The search concerns Si3GeSnC3 (P3m1) and asks which strain along [1-100] under uniaxial stress brings its volume per atom to 13.846 Å³, within 0.008 Å³. The answer is obtained from PBEsol calculations in GPAW. Calculations are available only at -1, -0.5, 0, +0.5 and +1 %.

The search begins at 0 %, where the result is 13.924 Å³. Because stretching a crystal usually gives it more volume, a value that is too high points to -0.5 % as the next setting. This run gives 13.890 Å³. A linear estimate from the last two runs places the target at about -1.15 %. The run is made at -1 %, the nearest available setting, and gives 13.846 Å³. This satisfies the tolerance. The search therefore ends, having required three runs in total.

All runs are listed in the following table in the order of their execution.

\begin{tabular}{lr}
\hline
strain (\%) & volume per atom (Å³) \\
\hline
0 & 13.924 \\
-0.5 & 13.890 \\
-1 & 13.846 \\
\hline
\end{tabular}